Goal: a maximum zone-centre phonon frequency without LO shift of 335.60 cm⁻¹, within 20.00 cm⁻¹, among 13 crystals of space group Cm. Method r2SCAN, program unnamed, one crystal per run.

Candidates with their mean nearest-neighbour distance, as calculated before:

```
candidate    mean nearest-neighbour distance (Å)
AlIn2BiAs2                                2.5828
Ga6SbAsP4                                 2.3882
CaCu2SiSeS3                               2.2642
CaMg3Se4                                  2.5989
YScO3                                     2.1013
In4SbAsP2                                 2.6043
Al2In3SbN4                                2.0725
In6SbAsP4                                 2.5849
Al6SbAsP4                                 2.4007
Sc2SiSnO7                                 1.8162
YSc4InN6                                  2.2527
Y2ScInN4                                  2.3117
HfTiO4                                    1.9066
```

For crystals of space group Cm, earlier results give a trend: where the mean nearest-neighbour distance is larger, the maximum zone-centre phonon frequency without LO shift is mostly lower. The choice of candidates follows this.

1. Began with Ga6SbAsP4, which gives 377.35 cm⁻¹.
2. Above target, so larger mean nearest-neighbour distance next: Al6SbAsP4, mean nearest-neighbour distance 2.4007 Å, gives 438.98 cm⁻¹.
3. Away from the target with Al6SbAsP4, contrary to what mean nearest-neighbour distance suggested. Continuing the search. Since we are above the target, we move to a larger mean nearest-neighbour distance. In6SbAsP4, at 2.5849 Å, gives 327.01 cm⁻¹.

Accepted as the crystal looked for. Total: three runs.